The task is to pick out, from 12 crystals of four elements, one with a band gap of 3.407 eV within 0.100 eV. The candidates are calculated singly with PBEsol in GPAW.

Earlier calculations already give the mean nearest-neighbour distance of each candidate, listed below.

```
candidate          mean nearest-neighbour distance (Å)
AlGa6As5P2 (Cm)                                 2.4180
K4TaAlCl12 (R-3m)                               2.5110
ZnCd2Br4F2 (Immm)                               2.3319
GaIn3As2P2 (Fmm2)                               2.4748
Ba2TiNbS6 (P-3m1)                               2.6210
Ti4CdP4S (I4/mmm)                               2.4061
AlInNi2Cu2 (P3m1)                               2.4967
SiGePb2O8 (P3)                                  1.7540
Sr2ZnWO6 (Fm-3m)                                2.1047
PdPtBiSb (P3m1)                                 2.7536
Zr2HfTiO8 (P-42m)                               1.9924
PdPtTeSe (Pmm2)                                 2.4883
```

In earlier results for crystals of four elements, those with a larger mean nearest-neighbour distance have tended to show a smaller band gap, and we use that to choose the next candidate. Our first calculation, for PdPtTeSe, gives 0.000 eV. That is too low, so we moved to a crystal with a smaller mean nearest-neighbour distance: Zr2HfTiO8, at 1.9924 Å. It gives 3.391 eV. With that, we have found the crystal we wanted, and no further candidates need checking.